We look for the biaxial strain in the (0001) plane at which YB2 (P6/mmm) has a volume per atom of 11.24 Å³. A result within 0.03 Å³ of this counts as a match. All runs use WC in SIESTA 5.4.2. Before we look for an answer, keep in mind that calculations can only be run at a fixed set of settings, namely -3.6, -2.4, -1.2 and 0 %.

As a starting point we choose 0 %, and the calculation gives 11.89 Å³. The value so far is too high. We know that stretching a crystal usually gives it more volume, so the next setting should lie on the side this points to. We try −1.2 %, which gives 11.67 Å³.

A linear estimate from the last two runs puts the target at about −3.5 %. The nearest setting we can use is −3.6 %, which gives 11.25 Å³. We have reached 11.24 Å³ within the tolerance, and the search ends here.